This search looks for the biaxial strain in the (0001) plane at which the mean nearest-neighbour distance of Si3Ge (R3m) comes to 2.3760 Å, to within 0.0008 Å. PET-MAD-S 1.6 calculations, run in UPET. The grid of settings is fixed at 0, +1.5, +3 and +4.5 %, so every run has to use one of these.

Run 1: 0 %, result 2.3649 Å. As stretching a crystal usually moves its atoms apart, a value that is too low calls for a step toward +3 %. That run gives 2.3807 Å. Drawing a line through the last two results gives about +2.1 %. At +1.5 % the result is 2.3760 Å. This result is close enough to 2.3760 Å, and the search ends.